To find the biaxial strain in the (100) plane that gives AlGaInBiSb4 (Aem2) a volume per atom of 33.118 Å³ within 0.040 Å³, I ran a series of PBEsol calculations with VASP 6.6.1. I could run the calculations only at the following settings: -3, -2, -1 and 0 %.

My first calculation was made at -3 % and gave 32.905 Å³.

It is known that stretching a crystal usually gives it more volume. Because the current value was too low, this pointed to -2 % as the next setting, and the run there gave 33.106 Å³.

The result meets the target of 33.118 Å³ within the tolerance, which ended the search after two runs.